To find the pressure that gives Al3As2P (P3m1) a mean nearest-neighbour distance of 2.423 Å (within 0.002 Å), we ran a series of SevenNet-l3i5 calculations in SevenNet 0.13.0. For this question, the choice is limited to 0, 1, 2, 3 and 4 GPa, since those are the only settings at which runs are possible.

Starting at 3 GPa, we obtain 2.394 Å. At this point the result is too low. It is known that pressure usually brings the atoms closer together. Following that, the next run uses 2 GPa, and the value there is 2.403 Å.

From a linear estimate through the last two points, the target should be reached at roughly −0.2 GPa. Running at the nearest setting, 0 GPa, gives 2.423 Å. That result is close enough to the target, and the search ends.